The aim is to find the strain along the line at right angles to a shortest lattice vector under uniaxial stress that brings the film height of GaIn3Te2Se2 (single layer) to 5.668 Å, with a tolerance of 0.006 Å. Runs were done with PBEsol in GPAW 26.7.0. It should be kept in mind that calculations are possible at -2, -1, 0, +1 and +2 % and at no other settings.

The first run, at 0 %, gives 5.642 Å.

Too low a value is obtained. To find the direction, a further run was made at −1 %, with a result of 5.672 Å.

That lies within the tolerance, and no further runs were needed.

If the runs are interpolated, exactly 5.668 Å corresponds to about −0.87 %.